The mean nearest-neighbour distance of ZnCdSeS (P3m1) depends on the biaxial strain in the (11-20) plane. Using r2SCAN in VASP, we search for the setting that brings it to 2.4328 Å, within 0.0030 Å. Calculations can be carried out only at the following settings: -1.5, 0, +1.5 and +3 %.

The first run, at 0 %, gives 2.4405 Å.

The value obtained so far is too high. Since stretching a crystal usually moves its atoms apart, the next run uses −1.5 %, which gives 2.4268 Å.

No available setting meets the tolerance. The target of 2.4328 Å falls between the results for the neighbouring settings −1.5 % and 0 %, and the closest result is that of −1.5 %, namely 2.4268 Å. Linear interpolation between the two places the target at about −0.8 %.